This brief records a search among 14 crystals that contain lead for a longitudinal speed of sound of 6.071 km/s (tolerance 0.100 km/s). Each candidate is calculated in turn with UPET at the PET-MAD-S 1.6 level. Previous calculations give the following volumes per atom for the candidates.

\begin{tabular}{lrr}
\hline
candidate & structure & volume per atom (Å³) \\
\hline
SiPbC2 & P3m1 & 14.20 \\
Cd5PbTe6 & C2/m & 29.23 \\
Sr2Pb2Bi3Cl3 & Cm & 34.10 \\
Ag4PbP10 & R3m & 21.40 \\
ZnPbSe2 & R-3m & 23.67 \\
SnPb3SeS3 & Pm-3m & 27.03 \\
HfSi3Pb2N8 & C2 & 12.64 \\
LiPb & P4/mmm & 22.27 \\
GeSnPb4 & P3m1 & 37.26 \\
Mg10TlPb & C2 & 23.19 \\
Zn3Hg2PbSe6 & Cm & 26.77 \\
In3Ag3PbSb & Pm & 24.40 \\
SnPbTeS & C2/m & 29.64 \\
PbTiO3 & cubic perovskite & 12.18 \\
\hline
\end{tabular}

The selection is guided by a trend seen in earlier results for crystals that contain lead: those with a larger volume per atom tend to have a lower longitudinal speed of sound.

The search starts with GeSnPb4, and the result is 2.740 km/s. The last value being too low, Ag4PbP10 follows, with a smaller volume per atom of 21.40 Å³. It returns 4.330 km/s. The value lies below the target. Moving to a smaller volume per atom, the next choice is PbTiO3 (volume per atom: 12.18 Å³), with the result 6.071 km/s. This is the crystal that was sought, and the search ends here.